## Search for a prescribed formation energy among crystals of space group Cm that contain selenium

This search identifies, among 10 crystals of space group Cm that contain selenium, a crystal whose formation energy equals −0.511 eV/atom within 0.020 eV/atom, calculating one candidate at a time (MACE-MPA-0, MACE). Known values of mean atomic mass for all candidates are given below.

```
candidate     mean atomic mass (u)
TiSn3Se2S6                    62.9
Hg2SeS                       128.1
Cd6TeSe5                      99.7
Hg4Se3S                      133.9
Cu2HgSnSeS3                   77.7
ZrSn3Se2S6                    66.5
Sc2Ge2Te4Se                   91.6
Zn3CdHg2Se6                   98.6
HfSn3Se2S6                    73.7
Ge2Sb2Te3Se2                 103.3
```

Earlier results show that crystals of space group Cm that contain selenium with a higher mean atomic mass mostly have a higher formation energy. The selection follows this trend.

Hg2SeS is tried first, with a formation energy of −0.171 eV/atom. Too high. A lower mean atomic mass is needed, so Sc2Ge2Te4Se (mean atomic mass 91.6 u) is calculated, giving −0.725 eV/atom. A linear estimate places the target near a mean atomic mass of 105.7 u. The closest remaining candidate, Ge2Sb2Te3Se2 at 103.3 u, yields −0.133 eV/atom. Linear estimation suggests a mean atomic mass of about 95.8 u. Among those left, Zn3CdHg2Se6 (98.6 u) is closest, with a result of −0.511 eV/atom. The search stops here: this is the crystal sought.